### Selecting from crystals that contain lead by mean nearest-neighbour distance

The question here is which of 11 crystals that contain lead has a mean nearest-neighbour distance of 2.133 Å, within 0.020 Å. The mean nearest-neighbour distance was calculated with PBEsol in GPAW, for one candidate at a time.

The table below lists the mean atomic mass of each candidate, which is already known.

```
candidate   structure  mean atomic mass (u)
Ti2PbCN2         P3m1                 57.16
SiPbO4           Cmmm                 49.88
ZrSnPb2O6        Amm2                 72.03
BaPdPb2O4      I4/mmm                 90.27
ZrSi3Ge5Pb         P1                 74.58
ZrSnPb2O6       Fm-3m                 72.03
Pb6Te3Se2S       P3m1                151.33
Li2GePbTe4        I-4                100.51
Pt4Pb7Sb           R3                196.04
ScTaPb2O6      P4/mmm                 73.63
TaGe2Pb2C        P3m1                125.44
```

Earlier results for crystals that contain lead show that those with a higher mean atomic mass mostly have a larger mean nearest-neighbour distance. We use this to guide the choice of candidates.

For the first candidate, ZrSnPb2O6 (Amm2), the calculation yields a mean nearest-neighbour distance of 2.096 Å. Too low a value calls for a higher mean atomic mass. The next candidate is ZrSi3Ge5Pb, at 74.58 u, and it gives 2.498 Å. Since the result is too high, we moved to a lower mean atomic mass and calculated ScTaPb2O6 (73.63 u), obtaining 2.137 Å. The search is complete: this is the crystal being looked for.